Goal: a band gap of 5.516 eV for CaSb2O6 (P-31m), within 0.040 eV, by adjusting the biaxial strain in the (0001) plane. Calculations: mBJ, VASP 6.6.1. I used structures that had already been relaxed with PBEsol. Runs are possible at -4.5, -3, -1.5 and 0 % and at no other settings.

I began with −3 % and got 5.306 eV. Too low so far. With only one point the direction is unclear, so the second run is at 0 %, giving 4.648 eV. From a linear estimate over the last two runs, the target should be near −4.0 %. The nearest setting I can use is −4.5 %: 5.524 eV. That is close enough to 5.516 eV, so I ended the search here.